### Reaching a set density in Se2C (rutile) by changing the pressure

For Se2C (rutile), which pressure brings the density to 3.55 g/cm³, within 0.07 g/cm³? We calculate it with HSE06+D3, using VASP 6.6.1. Only 0, 1, 2, 3 and 4 GPa are possible settings for a run here.

At 0 GPa the result is 2.64 g/cm³. The value so far is too low. Since pressure raises the density, the next setting to try is 1 GPa, and it gives 3.23 g/cm³. Drawing a line through the last two points puts the target near 1.5 GPa. We take 2 GPa, the closest option, and get 3.56 g/cm³. This is close enough to 3.55 g/cm³, within the tolerance. The search ends after three runs.